# Finding the biaxial strain in its plane that gives GaInSeS (single layer) a target film height

Goal of this workflow: a film height of 3.194 Å (within 0.005 Å) for GaInSeS (single layer), reached by adjusting the biaxial strain in its plane. Each run is a PBEsol calculation in GPAW 26.7.0. You can choose from -0.75, 0, +0.75 and +1.5 %. Other settings cannot be run.

Our first setting is 0 %, which gives 3.165 Å. We are below the target, but one run does not give us a slope. At +1.5 %, the next run gives 3.104 Å. A straight line through the last two runs reaches the target at about -0.71 %. The nearest available setting is -0.75 %, which gives 3.196 Å. That is close enough to 3.194 Å, and the search ends after three runs.